The search covers 14 crystals that contain tin for a volume per atom of 20.198 Å³ ± 0.600 Å³. Each candidate is calculated separately with rev-vdW-DF2 in VASP 6.6.1.

Candidates and their mean atomic mass, known beforehand:

| candidate | structure | mean atomic mass (u) |
|---|---|---|
| HfSnS4 | C2/m | 70.91 |
| SnPbPF | Amm2 | 93.97 |
| SnPb2TeSe2 | P3m1 | 136.44 |
| Sn2Sb2Te4S | P-3m1 | 113.71 |
| CdCuSn2O4 | P4mm | 59.67 |
| SnTe | P6_3/mmc | 123.16 |
| Sc2SnTe4 | R3m | 102.72 |
| W2Sn2Te3S5 | P3m1 | 95.68 |
| PtSnS4 | C2/m | 73.67 |
| GeSn4Se8S2 | P3m1 | 82.89 |
| SnS2 | P6_3mc | 60.94 |
| CdSn3O4 | Cm | 66.57 |
| Sn6O | P-31m | 104.04 |
| SnO | zinc blende | 67.35 |

For crystals that contain tin, earlier results link a higher mean atomic mass to a larger volume per atom in most cases. This trend guides which candidate comes next.

Candidate one, SnPbPF, yields 23.234 Å³.

The result is above target. Next is GeSn4Se8S2, with a lower mean atomic mass of 82.89 u, giving 24.847 Å³.

For GeSn4Se8S2, the result departs from the target despite its mean atomic mass. The search goes on. To bring the value down, SnO (mean atomic mass 67.35 u, so lower) is tried: 20.157 Å³.

That meets the target within the tolerance. This crystal is the one sought, and the search ends here.